### Locating a required electron affinity among films that contain sulfur

Problem: 15 films that contain sulfur are candidates for an electron affinity of 3.305 eV, within 0.090 eV. We calculate them one by one with PBEsol in Quantum ESPRESSO 7.5. Below, band gap for each candidate, taken from earlier calculations.

| candidate | crystal structure | film | band gap (eV) |
|---|---|---|---|
| NaS(10-10) | P-62m | 4.4 Å | 1.019 |
| MgZnHgS3(11-20) | P3m1 | 4.0 Å | 2.756 |
| ZrSO(001) | P2_13 | 11.4 Å | 1.921 |
| ZrTiS4(010) | P2_1/m | 5.5 Å | 0.496 |
| ZnS(10-10) | wurtzite | 6.6 Å | 2.368 |
| Pb2SeS(11-20) | P3m1 | 5.0 Å | 1.716 |
| PbS(001) | rock salt | 14.8 Å | 0.676 |
| Ag2S(100) | Cmcm | 4.6 Å | 2.054 |
| SnS(110) | Pnma | 3.8 Å | 0.864 |
| Mg3Hg2SeS4(11-20) | R3m | 6.2 Å | 1.689 |
| Hg2SeS(110) | – | 9 Å, S at the surface | 0.537 |
| Zn2TeS(11-20) | R3m | 6.1 Å | 1.723 |
| Zn4HgS5(11-20) | R3m | 3.8 Å | 2.251 |
| Zn5Se2S3(11-20) | R3m | 3.9 Å | 2.804 |
| MgZn3S4(100) | Pmn2_1 | 5.7 Å | 2.872 |

For films that contain sulfur, earlier results show that those with a larger band gap mostly have a smaller electron affinity, so the choice follows band gap.

First, Mg3Hg2SeS4(11-20). Its electron affinity comes out as 3.962 eV. Since the value is too high, ZnS(10-10) follows, its band gap being larger at 2.368 eV. It yields 3.599 eV. The result is above the target, so we move to a larger band gap and take MgZnHgS3(11-20), at 2.756 eV. Result: 3.599 eV. To bring the value down, we choose a larger band gap. MgZn3S4(100) has 2.872 eV and gives 3.297 eV. The search ends here: this crystal is the one sought, after four runs.